# Finding the thickness of a film with (0001) faces at which Li2MnO2 (P-3m1) reaches a target electron affinity

Which thickness of a film with (0001) faces gives Li2MnO2 (P-3m1) an electron affinity of 0.626 eV? We accept results within 0.005 eV. The calculations use SIESTA with PW91. We did not relax the structures again. They had been relaxed with PBEsol before. We can only run the calculation at 5.2, 10.5, 15.7 and 20.9 Å. No other settings are available.

We begin with 20.9 Å and obtain 0.616 eV. We started at an extreme setting. The value there is too low. This leaves settings on one side only. Next comes 10.5 Å, with a result of 0.685 eV. The runs at 10.5 Å and 20.9 Å bracket the target. The next run is at 15.7 Å, in between. The result is 0.629 eV. The result lies within the tolerance of the target value. We stop.

The table below lists all runs in the order they were made.

\begin{tabular}{lr}
\hline
thickness (Å) & electron affinity (eV) \\
\hline
20.9 & 0.616 \\
10.5 & 0.685 \\
15.7 & 0.629 \\
\hline
\end{tabular}